This entry searches 9 crystals that contain germanium for one with a volume per atom of 23.6 Å³, within 0.6 Å³. Each candidate is calculated in turn with PET-MAD-S 1.6 in UPET.

The table below gives the known mean atomic mass for each candidate.

```
candidate,mean atomic mass (u)
Ti2GeSnO8 (Cmm2),34.59
Si3Ge5Pb2 (C2),86.18
Ge4Te2SeS (Pmm2),82.09
Zr3Ge3N8 (C2),43.12
Si3Ge2 (R-3m),45.90
ZrHfGe2S8 (P422),55.95
TaRuGe (P-6m2),118.22
Li8GeSnO8 (Amm2),20.83
Cd2WGeO6 (R3),57.73
```

Earlier results for crystals that contain germanium show that those with a higher mean atomic mass mostly have a larger volume per atom, which helps guide the choice. First up is Li8GeSnO8, with a result of 10.0 Å³. Since the result is below the target, a crystal with a higher mean atomic mass comes next. Ge4Te2SeS, at 82.09 u, gives 25.0 Å³. To bring the value down, a crystal with a lower mean atomic mass is needed. Cd2WGeO6, with a mean atomic mass of 57.73 u, gives 12.8 Å³. Here the search comes to an end. Going by the rule that guided it and the results in hand, the crystal being sought would have a mean atomic mass between 57.73 u and 82.09 u. None of the candidates still untried falls there. For reference, the closest result was 25.0 Å³, obtained for Ge4Te2SeS.